### Searching among crystals that contain gold for a given formation energy

Calculations with PBE, carried out in CP2K 2026.2 for one candidate after another, are used to find which of 13 crystals that contain gold has a formation energy of −0.210 eV/atom within 0.040 eV/atom. As a guide, the known mean atomic mass of each candidate is collected in the table that follows.

| candidate | mean atomic mass (u) |
|---|---|
| ScCrAu2O4 (P-3m1) | 69 |
| In2Au3Sb (C2/m) | 157 |
| AuSbTe2 (R3m) | 143 |
| Zr2In3Au3 (Amm2) | 140 |
| Ca2AuPd3Si4 (C222) | 71 |
| RbAu3O2 (P-3m1) | 118 |
| Cs2InAuI6 (P4/mmm) | 134 |
| InAu2Sb (P2_1/m) | 158 |
| ScAu2 (I4/mmm) | 146 |
| AgAuSn2 (P-6m2) | 136 |
| InAu2PdSn (P3m1) | 147 |
| Mg2Zn2AgAu (P-6m2) | 81 |
| Au2PbP2 (Cmcm) | 133 |

Earlier results for crystals that contain gold show that those with a higher mean atomic mass mostly have a higher formation energy. This trend guides the choice of candidates.

Calculated first, Cs2InAuI6 has a formation energy of −0.978 eV/atom. This is too low, so a crystal with a higher mean atomic mass comes next: InAu2Sb, with 158 u. It gives −0.105 eV/atom. Drawing a straight line through the last two points, one expects the target at a mean atomic mass of roughly 155 u. The nearest remaining crystal is In2Au3Sb, with 157 u, which yields −0.031 eV/atom. The result for In2Au3Sb moved away from the target, against the rule of thumb, so the mean atomic mass is evidently not all that counts. The search therefore continues. Since the value exceeds the target, the search moves to ScAu2, whose mean atomic mass of 146 u is lower. Its result is −0.852 eV/atom. Fitting a straight line to the last two results gives about 155 u as the mean atomic mass for the target. With 147 u, InAu2PdSn is the nearest candidate left, and it comes out at −0.193 eV/atom. Since this falls within the tolerance, the search is complete and this crystal is the answer.